Which of 12 crystals that contain aluminium has a transverse speed of sound of 3.6 km/s, within 0.1 km/s? The transverse speed of sound is calculated for one candidate at a time with PBEsol in the unnamed plane-wave code. The following table gives the mean atomic mass of every candidate, which is known in advance.

```
candidate	structure	mean atomic mass (u)
TiAlCuAg	P4mm	62
AlCu2Pt	P-3m1	87
AlRh2W	P4/mmm	104
Sc3AlCu2	P4/mmm	48
AlGa5As2P4	Cm	54
AlInAu2O4	R-3m	75
Al3Ga2InSb6	P3m1	89
TiAl5Ru6	Cmmm	66
TiAl2Pt	P3m1	74
AlMo2B2	Cmmm	48
Al3As2P	Imm2	44
AlInBSb3	Cm	86
```

Among crystals that contain aluminium, a higher mean atomic mass has mostly gone with a lower transverse speed of sound in earlier results. This trend guides the choice of candidates. The first candidate is AlInAu2O4, with a calculated transverse speed of sound of 2.2 km/s. Because the value is too low, the search turns to Al3As2P, which has a lower mean atomic mass (44 u). The calculation gives 3.6 km/s. This value matches 3.6 km/s within the tolerance, so this crystal is the one that was looked for.